The biaxial strain in the (0001) plane at which LaYO3 (P-3m1) attains a minimum direct gap of 3.54 eV, within 0.01 eV, is sought through calculations with LDA in the unnamed plane-wave code. Values exist only at 0, +1.2, +2.4 and +3.6 %, with no intermediate settings.

Initially, at +2.4 %, the value is 3.57 eV.

The value is too high, and one run does not show which way to go, so +1.2 % is tried next: 3.62 eV.

A straight line through the last two runs reaches the target at about +3.1 %, and the nearest available setting, +3.6 %, gives 3.50 eV.

Neither +2.4 % nor +3.6 %, adjacent among the available settings, gives a result within the tolerance of the target value, although the target of 3.54 eV lies between them. The best available is +2.4 %, at 3.57 eV. The straight line joining the two results meets the target at about +2.9 %.